Search for a specific band gap among crystals of three elements

The aim was to find, among 12 crystals of three elements, a crystal whose band gap is 3.277 eV to within 0.200 eV. Each candidate was calculated separately using LDA in CP2K 2026.2. The geometries used here come from an earlier relaxation with PBE.

The candidates and their known mean atomic masses are as follows.

```
candidate,structure,mean atomic mass (u)
Fe3CoB2,Fmm2,41
Ga5As2P3,R3m,59
SiGeO4,C222_1,27
Mg7ZnO8,P2/m,23
NaMo3S3,P6_3/m,58
Sc2Si2O7,C2/m,23
YAl2N3,P-3m1,31
AlGa5N6,P31m,38
YInN2,I4/mmm,58
Fe3PO7,R3m,28
Sc3InN4,C2/c,38
Si7SnC8,Cm,26
```

For crystals of three elements, previous results indicate that the mean atomic mass and the band gap tend to move in opposite directions: where the mean atomic mass is higher, the band gap is mostly smaller. This informs the order of candidates.

For the first candidate, Fe3CoB2, the band gap comes out as 0.000 eV. Too low, so Mg7ZnO8 was next, as its mean atomic mass of 23 u is lower. The result was 3.342 eV. This is the crystal in question, and the search ends after two runs.